Pressure and the lattice parameter a of Ba3SrH6Se12N2 (P-6)

Calculations with r2SCAN in the unnamed code are used to find the pressure at which Ba3SrH6Se12N2 (P-6) attains a lattice parameter a of 8.0649 Å, to within 0.0200 Å. Runs can be carried out at 0, 2, 4 and 8 GPa, and at no other setting.

Starting at 0 GPa, the calculation returns 8.5542 Å. Physical reasoning fixes the next step. The present value is too high, and pressure usually shortens the lattice parameters, so the search continues with 4 GPa, giving 8.2564 Å. A linear estimate from the last two results places the target near 6.6 GPa. The closest setting available, 8 GPa, yields 8.0694 Å. This is within the tolerance, and the search ends after three runs.